**Which of the crystals that contain nitrogen has the wanted estimated Vickers hardness**

Question: which of 16 crystals that contain nitrogen has an estimated Vickers hardness of 6.8 GPa, within 0.5 GPa? We calculate the estimated Vickers hardness with PET-OMat-S in UPET, one candidate at a time. Here is the volume per atom of each candidate, known from earlier calculations:

\begin{tabular}{lrr}
\hline
candidate & structure & volume per atom (Å³) \\
\hline
Ga5As4N & Imm2 & 20.9 \\
GaB2PN2 & P3m1 & 9.9 \\
AlGa2P2N & I-4m2 & 17.5 \\
Al2PN & R3m & 15.2 \\
In5As4N & I-4m2 & 26.4 \\
Al2Ga2PN3 & Cm & 13.3 \\
GeSn5N8 & R-3m & 13.1 \\
GaInBN3 & Imm2 & 10.7 \\
GaIn2N3 & Cm & 14.5 \\
Al4AsP2N & Pm & 18.5 \\
Si3Ge3N8 & R3 & 10.7 \\
Ga2InAsN2 & P3m1 & 16.8 \\
Al4As2PN & R3m & 19.4 \\
SiGeSnN4 & P2\_1/m & 13.3 \\
Al2GaAs2N & P3m1 & 19.3 \\
GaAl3N4 & P-43m & 10.9 \\
\hline
\end{tabular}

Among crystals that contain nitrogen, a larger volume per atom has mostly gone with a lower estimated Vickers hardness in earlier results, so the search uses that.

We start with GeSn5N8, which gives 15.0 GPa.

The result is above the target, so we move to a larger volume per atom. Al4As2PN has 19.4 Å³ and gives 4.8 GPa.

Linear estimate from the last two results: a volume per atom of about 18.2 Å³. The closest remaining candidate is Al4AsP2N (18.5 Å³). Result: 7.0 GPa.

That matches the target of 6.8 GPa, so this crystal is the one, found after three runs.